For SnO2 (rutile) I wanted the biaxial strain in the (001) plane at which the volume per atom reaches 11.89 Å³, within 0.03 Å³. I searched for it with r2SCAN calculations in VASP 6.6.1. The available settings are -1.6, -0.8, 0, +0.8 and +1.6 %. No runs are possible between or beyond these values.

The search began at +0.8 %, with a result of 12.27 Å³. The value so far is too high. Since stretching a crystal usually gives it more volume, I moved to -0.8 %, which gave 12.02 Å³.

A linear estimate from the last two runs points to about -1.63 %. I used -1.6 %, the closest available setting, and it gave 11.90 Å³. Since this lies within the tolerance, no further runs were needed. The search took three runs in total.